The question is at which pressure the volume per atom of HfNb4N5 (Immm) reaches 10.74 Å³, within 0.03 Å³. Calculations with CHGNet 0.3.0 in the chgnet package provide the answer. Only the settings 0, 5, 10 and 15 GPa can be examined, as the runs are restricted to these values.

The search begins at 0 GPa, where the value is 11.15 Å³. It is known that pressure lowers the volume per atom. As the result so far was too high, the search continued with 5 GPa, yielding 10.94 Å³.

A straight line through the last two results reaches the target at about 9.8 GPa. The nearest available setting is 10 GPa, which gives 10.73 Å³. That result falls within the tolerance, which brought the search to an end.